Sought: which of 9 crystals of space group P-4m2 has a band gap of 0.24 eV, within 0.04 eV. The band gap is calculated with LDA (VWN) in FLEUR, one candidate at a time. A separate r2SCAN relaxation preceded these calculations.

The candidates, with their known mean atomic mass:

| candidate | mean atomic mass (u) |
|---|---|
| AlInP2 | 50.94 |
| B2AsP | 31.88 |
| ZnGaN2 | 40.78 |
| CdSnAs2 | 95.24 |
| Cd2TeS | 96.12 |
| B2SbP | 43.59 |
| GaBAs2 | 57.59 |
| Ga2BiAs | 105.84 |
| GaInAs2 | 83.60 |

Among crystals of space group P-4m2, a higher mean atomic mass has mostly gone with a smaller band gap in earlier results. The choice is guided by this.

The search starts with AlInP2, for which a band gap of 1.28 eV is obtained. The result is too high, so a crystal with a higher mean atomic mass is taken next: Cd2TeS, with 96.12 u. It gives 0.25 eV. With this, a crystal matching the target of 0.24 eV is identified. The search ends here.